A search among crystals of space group Pm for a given mean nearest-neighbour distance

Which of 11 crystals of space group Pm has a mean nearest-neighbour distance of 2.560 Å, within 0.020 Å? The mean nearest-neighbour distance is calculated for one candidate at a time, with PBE in VASP.

The following table lists the candidates with their mean atomic mass, known beforehand.

\begin{tabular}{lr}
\hline
candidate & mean atomic mass (u) \\
\hline
AlGa3In4SbN7 & 57.2 \\
Ni5Pd3Si8 & 52.3 \\
Ga3AlN4 & 36.5 \\
Mg3Zn5S8 & 41.0 \\
TaNbSbPS2 & 81.8 \\
TaBiAs2O10 & 50.0 \\
Al2CoNi & 42.9 \\
TiAl2Co2W & 67.3 \\
CoNi6IrSi4Ge4 & 62.9 \\
ZnCd3Se3S & 83.9 \\
HfTa2WSi4 & 104.6 \\
\hline
\end{tabular}

Among crystals of space group Pm, a higher mean atomic mass mostly goes with a larger mean nearest-neighbour distance. This follows from earlier results and guides the search.

For TaNbSbPS2, the first candidate, the calculated mean nearest-neighbour distance is 2.515 Å.

The value falls short of the target. ZnCd3Se3S, whose mean atomic mass is higher at 83.9 u, is calculated next. It gives 2.532 Å.

Too low. A crystal with a higher mean atomic mass is next. HfTa2WSi4 has 104.6 u and gives 2.548 Å.

This crystal is the one we looked for. The search ends here.